Screening films that contain manganese for a given maximum atomic spin moment

Target: maximum atomic spin moment = 3.779 μB ± 0.050 μB. Candidates: 17 films that contain manganese. Method: PBE in Quantum ESPRESSO 7.5, one candidate per run.

The table lists the mean nearest-neighbour distance of each candidate as obtained in earlier calculations.

```
candidate            crystal structure                    film  mean nearest-neighbour distance (Å)
MnP(100)                          Pnma                  10.4 Å                                2.283
MnCoSb(110)               half-Heusler                   4.1 Å                                2.350
Mn2ZnAl(110)                    P4/mmm                   7.7 Å                                2.608
CaMnSi(100)                     P4/nmm                   7.9 Å                                2.546
MnAl2Cu(110)                    P4/mmm                   4.0 Å                                2.543
MnPBr(100)                      Pca2_1                   5.8 Å                                2.330
MnSi(001)                        P2_13                   4.5 Å                                2.359
MnNi2(110)                      I4/mmm                   5.6 Å                                2.460
KMnS2(001)                        C2/c                   7.3 Å                                2.455
Na2MnCl4(010)                     Pbam                  12.0 Å                                2.586
MnCu(11-20)                       R-3m                   6.4 Å                                2.555
Nb3Mn3Bi2As4(10-10)                  –  9 Å, Bi at the surface                                2.562
NbMnO4(100)                      I-4m2                   7.9 Å                                1.899
MnNi(110)                    CsCl type                   6.2 Å                                2.480
MnFeNiPd(100)                     Ama2                   4.3 Å                                2.433
MnAlCoCu(110)                     P4mm                   4.2 Å                                2.455
MnGaNi2(100)                    I4/mmm                   7.6 Å                                2.483
```

For films that contain manganese, earlier results indicate that the maximum atomic spin moment is mostly larger where the mean nearest-neighbour distance is larger. The search uses this as a guide. The first candidate is MnPBr(100), with a maximum atomic spin moment of 2.999 μB. The value is below the target, which calls for a larger mean nearest-neighbour distance. Na2MnCl4(010), at 2.586 Å, gives 4.323 μB. From a straight line through the two latest results, the mean nearest-neighbour distance sought is about 2.481 Å, so MnNi(110), whose mean nearest-neighbour distance of 2.480 Å is nearest among those remaining, is calculated next. It gives 3.627 μB. A straight line through the last two results puts the target at a mean nearest-neighbour distance of about 2.503 Å. Of the crystals left, MnGaNi2(100) comes nearest, with 2.483 Å, and gives 3.776 μB. This crystal is the one sought, and the search ends after four runs.